Among 12 crystals that contain oxygen, one was sought with a maximum zone-centre phonon frequency without LO shift of 875 cm⁻¹, within 30 cm⁻¹. The r2SCAN+D3(BJ)-ATM calculations, run in the unnamed plane-wave code, took one candidate at a time.

The mean atomic mass was already known for every candidate, as the table below lists.

```json
[
  {"candidate": "MgTiO3 (P4mm)", "mean atomic mass (u)": 24.0},
  {"candidate": "TiGeO4 (I-4m2)", "mean atomic mass (u)": 30.7},
  {"candidate": "CaGaAsO (P6_3mc)", "mean atomic mass (u)": 50.2},
  {"candidate": "Sr2ScNbO6 (Fm-3m)", "mean atomic mass (u)": 40.9},
  {"candidate": "KNaNb2O6 (R3m)", "mean atomic mass (u)": 34.4},
  {"candidate": "Ba2AlSbO6 (P4/mmm)", "mean atomic mass (u)": 51.9},
  {"candidate": "Sr2HfGeO6 (Fm-3m)", "mean atomic mass (u)": 52.2},
  {"candidate": "ZnCdC2O6 (R-3)", "mean atomic mass (u)": 29.8},
  {"candidate": "SrCaTi2O6 (I-42m)", "mean atomic mass (u)": 31.9},
  {"candidate": "KLaHf2O6 (P4/mmm)", "mean atomic mass (u)": 63.1},
  {"candidate": "AsPO4 (Cmcm)", "mean atomic mass (u)": 28.3},
  {"candidate": "Ca2AsH3O6 (P-62m)", "mean atomic mass (u)": 21.2}
]
```

Previous calculations on crystals that contain oxygen had shown a tendency for the maximum zone-centre phonon frequency without LO shift to be lower when the mean atomic mass was higher. That tendency guided which candidate came next.

1. The search began with KLaHf2O6, which gave 790 cm⁻¹.
2. That was too low, so the next candidate had a lower mean atomic mass: Sr2HfGeO6, with 52.2 u. It gave 858 cm⁻¹.

This crystal met the target, and the search ended there.